For 12 crystals that contain arsenic, the band gap is computed one by one with RPBE using Quantum ESPRESSO, until a value of 0.94 eV within 0.05 eV is found. All crystal structures had first been relaxed with PBEsol before the values were calculated.

Known values of the mean atomic mass are given for all candidates in the following table.

```
candidate    structure  mean atomic mass (u)
AlInAsP             Cc                  61.9
Ga3AlAs4         P-4m2                  67.0
In2SbAs         Pmn2_1                 106.6
GaInAs2            R3m                  83.6
Al2SbAs         Pmn2_1                  62.7
GaInSbAs          Pmm2                  95.3
AlIn2As3          P3m1                  80.2
Ga3Bi2As          P3m1                 117.0
In5As3P2            C2                  86.1
Ga4SbAs2P         Pmm2                  72.7
Ga2AsP             R3m                  61.3
In10Sb3As6P         P1                  99.7
```

Earlier results for crystals that contain arsenic show that a higher mean atomic mass mostly goes with a smaller band gap. This is used to guide the choice of candidates.

Starting with Ga4SbAs2P, the result is 0.44 eV. As the value lies below the target, Ga2AsP is selected, having a lower mean atomic mass of 61.3 u. It gives 1.13 eV. A straight line through the last two results puts the target at a mean atomic mass of about 64.4 u. Of the remaining candidates, Al2SbAs comes nearest (62.7 u) and gives 0.94 eV. The search is ended here, since this crystal is the one sought. It was found after three runs.